Which of 9 crystals that contain aluminium reaches a longitudinal speed of sound of 8.29 km/s, to within 0.20 km/s? Candidates are calculated in turn with PET-OMat-S in UPET.

Known values of mean atomic mass for the candidates are as follows.

```
candidate            mean atomic mass (u)
AlGa2InSb4 (Amm2)                    96.0
AlGaSbAs (Pmm2)                      73.3
AlGa10InSb8As4 (P1)                  88.0
AlGaInAs3 (Imm2)                     72.7
Ti5Al10Mo (P4mm)                     37.8
Al4SbAsP2 (Cm)                       45.8
AlCu3 (Cu3Au type)                   54.4
Sc2AlN3 (Immm)                       26.5
TiAlIn4As5P (Cm)                     78.3
```

Among crystals that contain aluminium, a higher mean atomic mass mostly goes with a lower longitudinal speed of sound, according to earlier results. The search uses this trend to pick the next candidate.

The search opens with Sc2AlN3, at 9.88 km/s. Since the result exceeds the target, the next choice is Al4SbAsP2, whose mean atomic mass of 45.8 u is higher. It yields 6.09 km/s. From a linear estimate, the target should correspond to a mean atomic mass of about 34.6 u. Next is Ti5Al10Mo, whose mean atomic mass of 37.8 u is nearest to that, giving 7.17 km/s. The results so far, read with the rule that directed the search, narrow the mean atomic mass of the wanted crystal to the range from 26.5 u to 37.8 u. No candidate not yet computed falls within it, so the search ends here after three runs. The best approach to the target of 8.29 km/s was 7.17 km/s, obtained for Ti5Al10Mo.